Search for the pressure that brings the lattice parameter c of HfAu2 (I4/mmm) to 8.7278 Å, within 0.0030 Å, using SevenNet-l3i5 calculations in SevenNet 0.13.0. Calculations are limited to the settings 0, 3, 6 and 9 GPa.

Began at 0 GPa and got 8.7614 Å. 3 GPa next, because the value is too high and pressure usually shortens the lattice parameters. Result: 8.7457 Å. From a linear estimate the target lies at about 6.4 GPa. The run at 6 GPa, as near as is available, gives 8.7289 Å. That meets the target of 8.7278 Å within tolerance. No further runs needed.